Solving for the pressure at which Sn3Se4S2 (R3) reaches a target volume per atom

The pressure is varied for Sn3Se4S2 (R3). The aim is a volume per atom of 24.608 Å³, with a tolerance of 0.060 Å³. UPET computes each run with PET-MAD-S 1.6+D3(BJ). The available settings are 0, 0.5, 1, 1.5 and 2 GPa. No others can be used.

First run: at 0 GPa, the value is 24.979 Å³. The value so far is too high. We know that pressure lowers the volume per atom. The next setting is therefore 0.5 GPa. It gives 24.596 Å³. This is within the tolerance. The search ends.